**Finding a target formation energy among crystals of space group P2/m**

Among 17 crystals of space group P2/m, we look for one whose formation energy is -1.9978 eV/atom, to within 0.1000 eV/atom. Each candidate is calculated separately with PBE, using SIESTA 5.4.2.

The following table gives the mean nearest-neighbour distance for each candidate, as obtained in earlier calculations.

| candidate | mean nearest-neighbour distance (Å) |
|---|---|
| TiTa3O8 | 2.011 |
| AlAgPt2Mo12 | 2.552 |
| NiCu2Ag | 2.637 |
| Ru3WO8 | 1.952 |
| Li2ZrNiS4 | 2.424 |
| CoCu2Ag | 2.623 |
| ZrHf3O8 | 2.101 |
| TiTaNb2Re4 | 2.723 |
| CoNi2RuSi8 | 2.349 |
| CuAu3Sn4 | 2.786 |
| ZrTiN2 | 2.196 |
| LuYF6 | 2.240 |
| TaW3O8 | 1.997 |
| Mg3CdF8 | 2.050 |
| GaCd4AgO6 | 2.232 |
| Al3Pt | 2.586 |
| Ba2Mg3Hf2Co2 | 2.817 |

In earlier results for crystals of space group P2/m, crystals whose mean nearest-neighbour distance is larger mostly have a formation energy that is higher. This gives us a reasonable order in which to try the candidates.

The first candidate is Ba2Mg3Hf2Co2, and its formation energy comes out as 0.1356 eV/atom.

The result is above the target. We therefore choose a candidate with a smaller mean nearest-neighbour distance, namely Li2ZrNiS4 at 2.424 Å, and obtain -1.1595 eV/atom.

A linear estimate gives a mean nearest-neighbour distance of about 2.170 Å. Among the remaining candidates, ZrTiN2 comes closest at 2.196 Å. It gives -1.9122 eV/atom.

This is close enough to the target, so we have found the crystal in question.